### The minimum optical phonon frequency of BaAlGeH (P3m1) as a function of pressure

For BaAlGeH (P3m1), the pressure is sought at which the minimum optical phonon frequency comes to 115.5 cm⁻¹, with a tolerance of 1.0 cm⁻¹. Each run uses PBEsol as implemented in VASP 6.6.1. The available runs are restricted to the settings 0, 2, 4 and 8 GPa.

At 0 GPa, the first run yields 106.2 cm⁻¹. Because the initial run was made at the extreme setting and its value was too low, the search could continue in one direction only. At 4 GPa the value is 123.6 cm⁻¹.

A straight line through the last two runs reaches the target at about 2.1 GPa. The nearest available setting is 2 GPa, which gives 116.1 cm⁻¹. The result agrees with the target of 115.5 cm⁻¹ within the tolerance, so no further run is needed.